The lattice parameter a of Cd2SeS (P3m1) as a function of pressure

At which pressure does the lattice parameter a of Cd2SeS (P3m1) come to 4.2053 Å, within 0.0020 Å? I answered this with r2SCAN calculations in VASP. The settings are limited to 0, 0.5, 1, 1.5 and 2 GPa, so any run has to use one of them.

My first run was at 0 GPa. It gave 4.2523 Å. The value so far is too high. Since pressure usually shortens the lattice parameters, I moved to 1 GPa, which gave 4.2276 Å. A linear estimate from the last two runs points to about 1.90 GPa. I used 2 GPa, the closest available setting, and it gave 4.2046 Å. Since this lies within the tolerance, no further runs were needed. The search took three runs in total.